Strain along [001] under uniaxial stress as a means of setting the band gap of Ta2O5 (Cmmm)

For Ta2O5 (Cmmm), we seek the strain along [001] under uniaxial stress that yields a band gap of 2.12 eV to within 0.01 eV, by means of PBE calculations in Quantum ESPRESSO. The search is restricted to the discrete settings -1.5, 0, +1.5 and +3 %.

Starting at 0 %, we obtain 2.25 eV. As the result lies above the target and the direction of change is not yet known, a second calculation is carried out at +3 %. It gives 2.12 eV. This value meets the target within the tolerance, and no further calculations are required.